At which strain along [100] under uniaxial stress does the uniaxial stress of CaZn2Cu3 (Cmmm) come to 0.81 GPa, to within 0.20 GPa? We answer this question with SevenNet-0 calculations in SevenNet 0.13.0. Calculations are available only at the following settings: -3, -1.5, +1.5 and +3 %.

Starting at -3 %, we obtain -1.75 GPa. Because more stretching needs more tensile stress, a result that is too low tells us on which side of the current setting to look. The next run uses -1.5 % and yields -0.77 GPa.

A straight line through the last two runs reaches the target at about +0.9 %. The nearest available setting is +1.5 %, which gives 0.78 GPa. This agrees with the target within the tolerance, and the search concludes.